Finding the pressure that gives YAlO3 (R32) a target minimum direct gap

The study seeks the pressure at which YAlO3 (R32) has a minimum direct gap of 4.312 eV, within 0.005 eV. We run PBE in the unnamed plane-wave code to find it. Runs are available at 0, 2, 4, 6 and 8 GPa and at no other setting.

The first run, at 8 GPa, gives 4.354 eV.

The opening run at the edge of the range returns a value above the target. That leaves settings on one side only, and 6 GPa comes next, with a result of 4.337 eV.

Still short of the target, we push on in the same direction to 2 GPa, which gives 4.285 eV.

A straight line through the last two runs reaches the target at about 4.1 GPa. The nearest available setting, 4 GPa, gives 4.314 eV.

This is within the tolerance, so the search ends.